For GaSe (R3m), the biaxial strain in the (0001) plane is adjusted until the density comes to 4.98 g/cm³, within 0.01 g/cm³. The density is calculated with PET-MAD-S 1.6+D3(BJ) in UPET. Runs are available only at 0, +1, +2 and +3 %.

At +1 %, the first run gives 5.00 g/cm³.

The last result was too high. The next setting was chosen on the side indicated by a known effect. That effect is that stretching a crystal usually lowers its density. With +2 %, the value is 4.94 g/cm³. The result for +1 % lies on one side of 4.98 g/cm³, and the result for +2 % lies on the other. No setting lies between +1 % and +2 %. Neither result is close enough. The nearer result belongs to +1 % and is 5.00 g/cm³. A linear estimate for the target setting is about +1.3 %.